At what thickness of a film with (11-20) faces does the surface energy of SiC (R-3m) reach 2.364 J/m², within 0.010 J/m²? Calculations with non-SCC DFTB in DFTB+ are used to answer this. The available settings are limited to 4.6, 7.7, 10.8 and 13.9 Å.

The search begins at 4.6 Å, with a result of 2.616 J/m².

Settings on only one side remain after the first run, at an extreme setting, returned a value that is too high. Running 7.7 Å next gives 2.366 J/m². The target is reached at 7.7 Å, where the value is 2.366 J/m². In total, two runs were made.